Finding the biaxial strain in its plane that gives ZrHfSnSe6 (single layer) a target film height

Which biaxial strain in its plane gives ZrHfSnSe6 (single layer) a film height of 3.41 Å, within 0.01 Å? We address this with PBEsol calculations in VASP. Calculations are available only at 0, +1.5, +3 and +4.5 %.

At +3 %, the first calculation yields 3.28 Å.

This value is too low. One run does not show the direction, so we try +4.5 %. It gives 3.21 Å.

The last two runs define a straight line. This line meets the target at about +0.2 %. We use 0 %, the nearest available setting, and obtain 3.41 Å.

The search is complete after three runs, as this result lies within the tolerance.